# Selection of a crystal with a chosen Fermi velocity from crystals that contain tin

Candidates from a set of 11 crystals that contain tin are calculated in turn, with LDA in GPAW 26.7.0, until one has a Fermi velocity within 0.10 ×10⁵ m/s of 6.85 ×10⁵ m/s. The geometries come from an earlier relaxation with rev-vdW-DF2. The table gives the known mean atomic mass for every candidate.

| candidate | mean atomic mass (u) |
|---|---|
| HgSnTeSe (R3m) | 131 |
| SiSn2C (P-6m2) | 69 |
| ZnSnSe2 (P4mm) | 86 |
| SnPbNF (Pmm2) | 90 |
| SnPbSbF (Amm2) | 117 |
| SnPbSbH (Amm2) | 112 |
| CdSnTeSe (R3m) | 109 |
| SnTeSe (P3m1) | 108 |
| SnSe (NiAs type) | 99 |
| ZnSnN2 (P-6m2) | 53 |
| ZnSnTe2 (P4mm) | 110 |

In earlier results for crystals that contain tin, the mean atomic mass and the Fermi velocity mostly rise together: a higher mean atomic mass comes with a higher Fermi velocity. The search uses this.

1. For the first candidate, ZnSnSe2, the calculated Fermi velocity is 4.98 ×10⁵ m/s.
2. Since the value is too low, the search moves to a higher mean atomic mass. SnTeSe, with 108 u, gives 7.43 ×10⁵ m/s.
3. A straight line through the last two results puts the target at a mean atomic mass of about 103 u. Of the remaining candidates, SnSe is nearest, with 99 u. It gives 6.23 ×10⁵ m/s.

The search yields no result. By the rule of the search and the values obtained so far, the required mean atomic mass is between 99 u and 108 u. The candidates not yet tried all fall outside this range. The closest value, 7.43 ×10⁵ m/s, belongs to SnTeSe.